Among 13 crystals of three elements, a crystal with an effective hole mass of 1.75 mₑ, within 0.06 mₑ, is sought. Each effective hole mass comes from an LDA calculation in CP2K, done one candidate after another. The crystal structures had been relaxed with r2SCAN before these calculations.

The table below lists the band gap of each candidate, taken from earlier calculations.

<table>
<tr><th>candidate</th><th>structure</th><th>band gap (eV)</th></tr>
<tr><td>ScIn5N6</td><td>P3m1</td><td>0.298</td></tr>
<tr><td>Al8SbAs7</td><td>Pm</td><td>1.163</td></tr>
<tr><td>Si3Ge3N8</td><td>Pm</td><td>3.560</td></tr>
<tr><td>GaAlN2</td><td>Cm</td><td>2.952</td></tr>
<tr><td>Zn5Se2S3</td><td>Cm</td><td>1.430</td></tr>
<tr><td>GaInP2</td><td>P-4m2</td><td>0.672</td></tr>
<tr><td>TiSnO3</td><td>Amm2</td><td>1.319</td></tr>
<tr><td>ZrTiO4</td><td>R-3m</td><td>1.671</td></tr>
<tr><td>Al5GaN6</td><td>P31m</td><td>3.877</td></tr>
<tr><td>Mg2Sb2O7</td><td>C2/m</td><td>2.137</td></tr>
<tr><td>ScSbO3</td><td>R3m</td><td>3.240</td></tr>
<tr><td>Mg4Cd3O7</td><td>Imm2</td><td>1.051</td></tr>
<tr><td>Si8Ge7C</td><td>C2</td><td>0.350</td></tr>
</table>

Among crystals of three elements, a larger band gap has mostly gone with a larger effective hole mass in earlier results. The search uses this as a guide.

For the first candidate, Al8SbAs7, the result is 0.28 mₑ. ScSbO3 follows, as its band gap of 3.240 eV is larger and the last result was too low. The result is 1.75 mₑ. The search is complete, since this crystal's result is within the tolerance.